Finding the biaxial strain in the (001) plane at which ZrTi2N3 (I4/mmm) reaches a target density

We determine at what biaxial strain in the (001) plane the density of ZrTi2N3 (I4/mmm) comes to 6.036 g/cm³ within a tolerance of 0.020 g/cm³. The calculations are carried out with PBE in CP2K. Runs are available at -2, -1, 0, +1 and +2 % and at no other setting.

A first calculation at 0 % gives a value of 5.991 g/cm³.

As the current result is too low and stretching a crystal usually lowers its density, the search continues on the side this indicates, with −2 %. That run gives 6.179 g/cm³.

The target lies between the results at −2 % and 0 %, so the next run is made at −1 %, between these two settings. It gives 6.084 g/cm³.

No setting reaches the target of 6.036 g/cm³ within the tolerance. The results for the neighbouring settings −1 % and 0 % lie on either side of it, and 0 %, with 5.991 g/cm³, is the closer one. A straight line through both results crosses the target at approximately −0.5 %.

For reference, all runs are summarized below in the order in which they were made.

```
strain (%)  density (g/cm³)
0                     5.991
−2                    6.179
−1                    6.084
```